# The defect formation energy of tungsten vacancies in crystals that contain sulfur: finding a match to a target

The target is a defect formation energy of 6.356 eV, within 0.100 eV, among 11 tungsten vacancies in crystals that contain sulfur. Each candidate is calculated separately with PBE+D3(BJ) in GPAW 26.7.0.

Known values of maximum shift of a host atom from earlier calculations:

| candidate | crystal structure | defect | max. shift of a host atom (Å) |
|---|---|---|---|
| W2SeS3 | P3m1 | W vacancy (next to 3 S and 3 Se), cell of 23 atoms | 0.12 |
| WMoSe2S2 | P3m1 | W vacancy (next to 6 Se), cell of 35 atoms | 0.11 |
| WMoS4 | P-6m2 | W vacancy, +2% biaxial strain in the (0001) plane, cell of 23 atoms | 0.09 |
| W4TeS7 | P3m1 | W vacancy (site 3 of 4), cell of 35 atoms | 0.32 |
| W3MoSe6S2 | Pm | W vacancy (site 1 of 3), cell of 23 atoms | 0.46 |
| WMoTe2S2 | P3m1 | W vacancy, cell of 23 atoms | 0.30 |
| NbWSe2S2 | P3m1 | W vacancy, cell of 23 atoms | 0.11 |
| TaWSe2S2 | P-6m2 | W vacancy, cell of 23 atoms | 0.09 |
| TaW2MoS8 | P-6m2 | W vacancy, cell of 35 atoms | 0.08 |
| WSeS | Cm | W vacancy (next to 1 S and 5 Se), cell of 23 atoms | 0.50 |
| WMoTeS3 | P3m1 | W vacancy, cell of 23 atoms | 0.30 |

The choice is guided by earlier results for tungsten vacancies in crystals that contain sulfur: where the maximum shift of a host atom is larger, values of defect formation energy are mostly lower.

The search starts with the W vacancy in WMoTeS3: 3.389 eV.

Too low. Moving to a smaller maximum shift of a host atom, the next candidate is the W vacancy in TaW2MoS8 (0.08 Å), which yields 6.459 eV.

This is more than the target, which points toward a larger maximum shift of a host atom. The W vacancy in WMoS4, with 0.09 Å, gives 6.343 eV.

This is the crystal that was looked for, and the search ends.